### Finding the shear strain between [1-100] and [0001] that gives ZrMo3N4 (P-3m1) a chosen mean nearest-neighbour distance

We want to find the shear strain between [1-100] and [0001] at which ZrMo3N4 (P-3m1) has a mean nearest-neighbour distance of 2.1523 Å, give or take 0.0010 Å. To do so, we run calculations with PBEsol in the unnamed code. Only the following settings can be computed: 0, +1.12, +2.25 and +3.38 %.

Starting at 0 %, the calculation returns 2.1696 Å. The first run already used a setting at one end of the available range, and its result came out too high. That leaves only settings on one side to try, so the next run uses +1.12 %. It gives 2.1612 Å. The last two points, joined by a straight line, suggest about +2.3 %. So the next run is at +2.25 %, the nearest setting, with a result of 2.1527 Å. That result lies within the tolerance, and the search ends here, after three runs.